### Locating a chosen elastic constant C33 among crystals of space group P-3m1 that contain sulfur

Calculations with SevenNet-l3i5, carried out in SevenNet for one candidate after another, are used to find which of 10 crystals of space group P-3m1 that contain sulfur has an elastic constant C33 of 121.6 GPa within 3.0 GPa.

Each candidate has a mean nearest-neighbour distance known from earlier calculations. These values appear in the following table.

```
candidate   mean nearest-neighbour distance (Å)
ScTaS2                                     2.56
Pb3Te2S                                    3.16
Ag3Bi2SbS6                                 2.80
ScGa2InS6                                  2.47
Eu3Te2S                                    3.14
Sc2GaInS6                                  2.54
Ge2SnS3                                    2.77
Sn3Te2S                                    3.07
HgSnPb4S6                                  2.93
Ga3Te2S                                    2.78
```

In the search that follows, one guide is the trend seen earlier for crystals of space group P-3m1 that contain sulfur: where the mean nearest-neighbour distance is larger, the elastic constant C33 is mostly lower. Calculated first, Pb3Te2S has an elastic constant C33 of 59.3 GPa. Being too low, the value points to a smaller mean nearest-neighbour distance. Accordingly, HgSnPb4S6 (2.93 Å) is calculated next, giving 77.7 GPa. This is too low, so a crystal with a smaller mean nearest-neighbour distance comes next: Ge2SnS3, with 2.77 Å. It gives 79.0 GPa. The result lies below the target. The next candidate therefore has a smaller mean nearest-neighbour distance, namely Sc2GaInS6 at 2.54 Å, and gives 121.6 GPa. Here the target of 121.6 GPa is met, and the crystal in question has been found after four runs.